# Finding the strain along [110] under uniaxial stress that gives InAs (zinc blende) the wanted volume per atom

This section looks for the strain along [110] under uniaxial stress that brings the volume per atom of InAs (zinc blende) to 27.90 Å³ within 0.01 Å³. Each run is an r2SCAN+rVV10 calculation in VASP 6.6.1. You can pick from -2.25, -1.5, -0.75 and 0 %, and no other settings are possible for the runs.

We start at -1.5 % and get 28.00 Å³. We know that stretching a crystal usually gives it more volume. With the current value too high, that points towards -2.25 %, and the run there gives 27.90 Å³. The result lies within the tolerance, which completes the search.